Finding the strain along [001] under uniaxial stress that gives Na3MnPCO7 (P2_1/m) a desired transverse strain

This section seeks the strain along [001] under uniaxial stress at which Na3MnPCO7 (P2_1/m) attains a transverse strain of 0.803 %, to within 0.080 %, using PBEsol as implemented in VASP 6.6.1. Calculations are available only at -2, -1, +1 and +2 %, so the answer can be given only in terms of these settings.

Starting at +2 %, the first run returns -0.708 %. It is established that a crystal that is stretched in one direction usually shrinks across it. As the value found up to this point is too low, the search continued at +1 %, where the calculation gave -0.363 %. From a straight line through the last two results, the target should be reached at about -2.4 %, and the run at the nearest available setting, -2 %, yields 0.817 %. With this value inside the tolerance, the search is complete, having taken three runs in total.